The question addressed here is which of 11 crystals of space group R3 has a longitudinal speed of sound of 6.2 km/s, within 0.1 km/s. The longitudinal speed of sound is calculated with CHGNet 0.3.0 in the chgnet package, one candidate at a time.

The table below lists the candidates together with their mean atomic masses, which are already known.

```
candidate	mean atomic mass (u)
LaScFeBiO6	54.47
Mg2TaMoO6	42.15
InNi2AsO6	40.31
ScFeBi2O6	61.48
InNi2PO6	35.92
Sc2FeRuO6	34.28
CrFe3O6	31.55
Ti2CoNiO6	30.94
ZrFe2PbO6	50.61
ScFe2BiO6	46.16
La2TiBiO6	63.07
```

In earlier results for crystals of space group R3, the mean atomic mass and the longitudinal speed of sound mostly move in opposite directions: a higher mean atomic mass goes with a lower longitudinal speed of sound. This is used to select candidates. Starting with ScFeBi2O6, the calculation gives a longitudinal speed of sound of 4.2 km/s. With the value too low, Sc2FeRuO6 is chosen next for its lower mean atomic mass of 34.28 u. Its result is 5.8 km/s. This is too low, so a crystal with a lower mean atomic mass is taken next: Ti2CoNiO6, whose mean atomic mass is 30.94 u. It gives 6.2 km/s. The search is complete, since this crystal meets the target, 6.2 km/s.